## Selecting from crystals of space group P-3m1 on the basis of minimum optical phonon frequency

The aim is to identify, from 11 crystals of space group P-3m1, a crystal whose minimum optical phonon frequency equals 82 cm⁻¹ with a tolerance of 5 cm⁻¹. Candidates are calculated one after another with PBEsol in Quantum ESPRESSO.

The mean atomic mass, already known for every candidate, is listed below.

```
candidate  mean atomic mass (u)
Cs2PdC2                      79
Sr2CaSe3                     75
BaMg2Sb2                     86
Li6Br3N                      30
CaHg2Sb2                    137
SrCa2F6                      31
NaLi2H3                       7
MgHfIn2O6                    53
Sn3Te2S                     107
CuAgSn2                     102
SrAl2H2                      29
```

For crystals of space group P-3m1, earlier data suggest that the minimum optical phonon frequency is mostly lower where the mean atomic mass is higher, which is used to direct the search.

The search starts with SrAl2H2, yielding 149 cm⁻¹.

With the value too high, a higher mean atomic mass is sought, and BaMg2Sb2 (86 u) is selected. It returns 70 cm⁻¹.

The result is below the target, so Sr2CaSe3, with a lower mean atomic mass of 75 u, is calculated next and gives 80 cm⁻¹.

This crystal thus satisfies the target, and the search ends after three runs in total.